At which biaxial strain in the (0001) plane does the volume per atom of MoN (P6_3mc) come to 9.99 Å³, within 0.02 Å³? This was determined from PET-OMat-S calculations in UPET 0.3.1. The available settings are limited to -0.8, 0, +0.8 and +1.6 %.

The first run, at 0 %, gives 10.11 Å³. The value so far is too high. Since stretching a crystal usually gives it more volume, the next run uses -0.8 %, which gives 10.00 Å³. The target of 9.99 Å³ is thus met within tolerance, and the search stops here.